The density of ZnSe (zinc blende) as a function of biaxial strain in the (001) plane

Target: a density of 5.39 g/cm³ for ZnSe (zinc blende), within 0.01 g/cm³. Setting: biaxial strain in the (001) plane. Method: PBEsol in VASP. Calculations are available only at -1.5, -0.75, 0, +0.75 and +1.5 %.

The search begins at 0 %, with a result of 5.35 g/cm³. Because stretching a crystal usually lowers its density, a result that is too low points to −1.5 %. That setting gives 5.42 g/cm³.

Drawing a straight line through the last two results points to about −0.86 %. At the nearest setting, −0.75 %, the result is 5.38 g/cm³. The target is reached within the tolerance. In total, three runs were made.